Which strain along [0001] under uniaxial stress gives Zn (hcp) the wanted uniaxial stress

At which strain along [0001] under uniaxial stress does Zn (hcp) have a uniaxial stress of 2.60 GPa, within 0.20 GPa? The calculations below, done with r2SCAN in the unnamed plane-wave code, answer this. Settings other than -2, -1, +1 and +2 % cannot be run.

At -2 %, the first run gives -2.39 GPa. The value so far is too low. Since more stretching needs more tensile stress, the next run was -1 %, which gave -1.39 GPa. The linear estimate from the last two runs is about +3.0 %. The closest setting available is +2 %, giving 2.59 GPa. This lies within the tolerance of the target, which ends the search.